At which biaxial strain in the (111) plane does Cs2NaMoF6 (Fm-3m) have a strain normal to the plane of -1.593 %, within 0.200 %? We answer this question with PBE calculations in the unnamed code. Our runs are limited to the settings -2.4, -1.2, +1.2 and +2.4 %.

We begin with a run at -1.2 %, which gives 0.876 %. The current value is too high, and a crystal that is stretched in a plane usually gets thinner across it. The next setting is therefore +1.2 %. It returns -0.823 %. Drawing a straight line through the last two results, we place the target at about +2.3 %. At +2.4 %, the nearest setting we can use, the result is -1.593 %. The result falls within the tolerance, so no further run is needed.